This search finds the share of Si replaced by In that brings the lattice parameter a of PtSi (Pnma) to 5.627 Å, with a tolerance of 0.009 Å. All runs were done with PBEsol in VASP. For this question, the choice is limited to 0, 6.25, 12.5 and 25 %, since those are the only settings at which runs are possible.

Starting at 12.5 %, we obtain 5.670 Å. Too high. One run is not enough to know which way to go, so the next run is at 6.25 %. It gives 5.629 Å. This falls inside the tolerance, so no further runs are needed. In total the search took two runs.